### The Poisson's ratio of ZnSe (zinc blende) as a function of the share of Se replaced by Te

The question is this. At which share of Se replaced by Te does the Poisson's ratio of ZnSe (zinc blende) reach 0.3055, within 0.0006? Calculations with PET-OMAD-S in UPET 0.3.1 will answer it. Only the settings 0, 25, 50, 75 and 100 % can be computed. Values between them are not available.

The search starts at 75 %, which gives 0.2992.
So far the value is too low. To learn which way to go, we calculate at 25 % as well. This gives 0.3004.
Progress was made, but not enough. Moving further, to 0 %, we obtain 0.3053.
That value falls within the tolerance, and the search stops here.

For reference, the runs are listed below in the order in which they were made.

| share replaced (%) | Poisson's ratio |
|---|---|
| 75 | 0.2992 |
| 25 | 0.3004 |
| 0 | 0.3053 |